## Determination of the pressure that yields a target minimum direct gap in Na2O (antifluorite)

The target is a minimum direct gap of 2.517 eV for Na2O (antifluorite), within 0.030 eV. The corresponding pressure is located by a sequence of revPBE calculations in Elk. The crystal structures used here had previously been relaxed with PBEsol. Calculations can be carried out only at 0, 2.5, 5 and 7.5 GPa.

Starting at 2.5 GPa, the calculation returns 2.344 eV. This is below the target. To establish which way the value changes, a second run is made at 5 GPa, with the result 2.510 eV. The target, 2.517 eV, is thus reached within the tolerance after two runs.